Using HSE06@PBE in GPAW, we look through 12 crystals that contain rubidium one by one for a band gap of 4.170 eV, within 0.200 eV. Structures were not relaxed in these runs but taken from a prior relaxation with r2SCAN.

We already have the mean atomic mass for all the candidates. It is given in the table below.

| candidate | structure | mean atomic mass (u) |
|---|---|---|
| CsRbAl2Cl6 | F-43m | 48.5 |
| Rb2TeI6 | Fm-3m | 117.8 |
| Rb2Pt3Se2S2 | Fmm2 | 108.7 |
| RbBr | rock salt | 82.7 |
| RbCl | rock salt | 60.5 |
| RbAgCl2 | P-3m1 | 66.1 |
| CsRbPdBr5F | Imm2 | 82.6 |
| Rb2ICl | P4/mmm | 83.3 |
| Rb2SnI6 | P2_1/c | 116.8 |
| Rb2Se | antifluorite | 83.3 |
| RbInBr4 | P2_1/c | 86.7 |
| Rb2SnAs2 | Ibam | 87.9 |

The choice is guided by earlier results for crystals that contain rubidium, in which candidates with a higher mean atomic mass mostly have a smaller band gap.

1. A first calculation, for RbInBr4, yields a band gap of 2.930 eV.
2. This is below the target, so we move to a crystal with a lower mean atomic mass, namely RbAgCl2 (66.1 u), which gives 4.060 eV.

That makes this the crystal we were after, and the search is complete.